Which of 9 sheets that contain oxygen has an in-plane Young's modulus of 34.2 N/m, within 5.0 N/m? We calculate the in-plane Young's modulus one candidate at a time with PET-OMAD-S in UPET 0.3.1.

The table below lists the mean nearest-neighbour distance for each candidate, taken from earlier calculations.

| candidate | mean nearest-neighbour distance (Å) |
|---|---|
| HfO2 | 2.089 |
| Cu2SO4 | 1.590 |
| TiGeO3 | 1.944 |
| WO2 | 2.035 |
| CuO | 1.921 |
| MgTiO3 | 1.908 |
| SnO2 | 2.102 |
| Au2SO4 | 1.649 |
| PtO2 | 2.026 |

To pick the next candidate, it helps that in earlier results for sheets that contain oxygen, those with a larger mean nearest-neighbour distance mostly had a higher in-plane Young's modulus.

1. Our first calculation is for SnO2 and gives 119.8 N/m.
2. The result is too high, so the next mean nearest-neighbour distance should be smaller. MgTiO3 has 1.908 Å. It gives 101.3 N/m.
3. Being too high, this points towards a smaller mean nearest-neighbour distance. The candidate Au2SO4, with a mean nearest-neighbour distance of 1.649 Å, gives 32.2 N/m.

With that, the crystal we were after is found, after three runs.